## Searching crystals that contain calcium for a target band gap

The task is to find, among 10 crystals that contain calcium, one with a band gap of 4.3 eV (within 0.1 eV). Candidates are calculated one by one using PBEsol in FLEUR. Relaxation of the structures was done separately, with PBE.

Already known for all candidates is the mean atomic mass, listed below.

| candidate | structure | mean atomic mass (u) |
|---|---|---|
| SrCaTi2O6 | P4/mmm | 31.9 |
| CaZrO3 | cubic perovskite | 35.9 |
| CaMgSi | half-Heusler | 30.8 |
| CaAl2In2 | Imm2 | 64.7 |
| K5Ca2P3 | I4/mmm | 36.9 |
| CaCuP | P6_3/mmc | 44.9 |
| CaCu3Os4O12 | Im-3 | 59.2 |
| CaZnF4 | I4_1/amd | 30.2 |
| CaY | CsCl type | 64.5 |
| CaTe | rock salt | 83.8 |

Earlier results for crystals that contain calcium show that those with a higher mean atomic mass mostly have a smaller band gap. We use this to choose the next candidate. For SrCaTi2O6, the first candidate, the calculation gives 1.8 eV. Since the result is too low, we turn to CaZnF4, which has a lower mean atomic mass (30.2 u). It gives 4.3 eV. Found it after two runs. The search ends.